The question: at which biaxial strain in the (0001) plane does the density of WSe2 (P6_3/mmc) reach 10.216 g/cm³, within 0.030 g/cm³? Calculations with PET-OMAD-S+D3(BJ) in UPET answer it. Runs are available only at -1.2, 0, +1.2 and +2.4 %.

The search starts at +2.4 %, which gives 9.692 g/cm³. So far the value is too low. We know that stretching a crystal usually lowers its density. The search therefore moves to +1.2 %. The result is 9.867 g/cm³.

By a linear estimate, the target lies at about -1.2 %. The nearest setting available is -1.2 %, which yields 10.234 g/cm³. This falls within the tolerance. No further runs are needed.

Here is the full list of runs, in the order in which they were made.

```
strain (%),density (g/cm³)
2.4,9.692
1.2,9.867
-1.2,10.234
```